# Adjusting strain along [1-100] under uniaxial stress to reach a specified uniaxial stress in NaAlO2 (R-3m)

For NaAlO2 (R-3m), the strain along [1-100] under uniaxial stress is varied until the uniaxial stress comes to 2.02 GPa, within 0.30 GPa. The calculations use PBE in the unnamed plane-wave code. Runs are possible at -1, -0.5, +0.5 and +1 % only.

At +1 %, the result is 2.73 GPa. Because more stretching needs more tensile stress, a value that is too high calls for a move toward -0.5 %. That run gives -1.44 GPa. The target is bracketed by -0.5 % and +1 %. Running at +0.5 %, in between, gives 1.39 GPa. The target, 2.02 GPa, lies between the results for +0.5 % and +1 %, which are adjacent settings. Both miss the tolerance. Closest: +0.5 % (1.39 GPa). A straight line between the two points gives about +0.74 %.